# Tuning GaAlP2 (P3m1) to a target volume per atom by way of the strain along [0001] under uniaxial stress

Goal: find the strain along [0001] under uniaxial stress at which the volume per atom of GaAlP2 (P3m1) reaches 20.194 Å³, within 0.010 Å³. Calculations with PBE+D3(BJ) in VASP answer this. Calculations are available at -0.5, 0, +0.5 and +1 % and at no other settings.

At 0 % the result is 20.224 Å³. Current result too high, and stretching a crystal usually gives it more volume, so the search moves to -0.5 %. Result: 20.161 Å³. No setting meets the target of 20.194 Å³. The results of -0.5 % and 0 %, neighbouring settings, lie on either side of it, but neither is within the tolerance. Closest is 0 %, with 20.224 Å³. A straight line between the two results reaches 20.194 Å³ at about -0.24 %.